### Which biaxial strain in the (110) plane brings GaAs (zinc blende) to the desired volume per atom

For GaAs (zinc blende), the aim was to find the biaxial strain in the (110) plane at which the volume per atom reaches 22.4 Å³, to within 0.1 Å³. The calculations were made with PBEsol in VASP 6.6.1. Please keep in mind that the runs are restricted to -2, -1, 0, +1 and +2 %.

The calculation at +1 %, the first of the series, gave 23.0 Å³. It is known that stretching a crystal usually gives it more volume. As the value was too high, the next run used 0 %, and the result was 22.7 Å³. Drawing a straight line through the last two results, one arrives at about −1.0 %. The closest setting available is −1 %, and it gave 22.4 Å³. As this is within the tolerance, no further runs were needed. The search took three runs in total.